We want the biaxial strain in the (001) plane at which Na6AsPSe8 (P-4) has a density of 3.83 g/cm³. A deviation of up to 0.01 g/cm³ is acceptable. The calculations use PBEsol in GPAW 26.7.0. Only the settings -1.5, -0.75, 0, +0.75 and +1.5 % are open to us.

At 0 %, the first run yields 3.79 g/cm³.

So far the value is too low. We know that stretching a crystal usually lowers its density. The search therefore moves to -0.75 %. The result is 3.83 g/cm³.

That result is close enough to the target of 3.83 g/cm³. The search stops here.